Here the task was to find, among 10 crystals of space group P-3m1, a crystal with a formation energy of -0.313 eV/atom (tolerance 0.030 eV/atom). We worked through them one by one with optB86b-vdW calculations in VASP 6.6.1.

The table below gave the volume per atom for every candidate, taken from earlier calculations.

```
candidate  volume per atom (Å³)
ReWS4                      17.8
CuPdSn2                    19.5
Y3Mg2Al                    25.3
ZrTa                       20.2
AgPtSn2                    21.8
ZrHf                       22.4
TaNb2C3                    11.2
SrZn2Si2                   21.7
GaInTeSe                   30.1
NiPdSn2                    18.6
```

The choice was guided by earlier results for crystals of space group P-3m1, where those with a larger volume per atom mostly also had a higher formation energy.

The first candidate was SrZn2Si2, and its formation energy came out as -0.097 eV/atom. The value was too high. Next came ReWS4, a crystal with a smaller volume per atom (17.8 Å³), and it gave -0.693 eV/atom. From the last two results, a straight line gave about 20.3 Å³ as the volume per atom to aim for. Among the remaining crystals ZrTa was closest, at 20.2 Å³, and it gave 0.245 eV/atom. A straight line through the last two results put the target at a volume per atom of about 18.8 Å³. Of the crystals left, NiPdSn2 came nearest, with 18.6 Å³, and it gave -0.412 eV/atom. Joining the last two results with a straight line, we put the target at a volume per atom of roughly 18.8 Å³. We took CuPdSn2, the closest one left at 19.5 Å³, and got -0.298 eV/atom. So this was the crystal we had been looking for.